**Screening crystals that contain sodium for a target elastic constant C33**

Which of 9 crystals that contain sodium reaches an elastic constant C33 of 34.35 GPa, within 5.00 GPa? PET-OMAD-S calculations in UPET test one candidate at a time. Each candidate's volume per atom, taken from earlier calculations:

| candidate | structure | volume per atom (Å³) |
|---|---|---|
| NaGaS2 | I-42d | 22.56 |
| Na2Mg5Sn3 | I4/mmm | 25.37 |
| NaBe2Ge2 | P4/nmm | 15.20 |
| NaSn | P4/mmm | 25.24 |
| NaLiSe | P4/nmm | 19.73 |
| KNaAl2Ge2 | P4mm | 23.46 |
| NaYZnN2 | I4mm | 14.88 |
| NaCaP | P-62m | 22.18 |
| NaScS2 | R-3m | 19.66 |

Since a larger volume per atom has mostly meant a lower elastic constant C33 for crystals that contain sodium in earlier results, the next candidate is picked by its volume per atom.

1. NaLiSe comes first. Its elastic constant C33 is 53.64 GPa.
2. This is too high. The next candidate should have a larger volume per atom. NaCaP, at 22.18 Å³, gives 95.96 GPa.
3. Against the rule of thumb, NaCaP lands further from the target. The volume per atom alone does not decide the result, and the search continues. To come down, the next choice is NaSn, whose volume per atom of 25.24 Å³ is larger. It gives 34.04 GPa.

The result meets the target of 34.35 GPa, which ends the search with this crystal.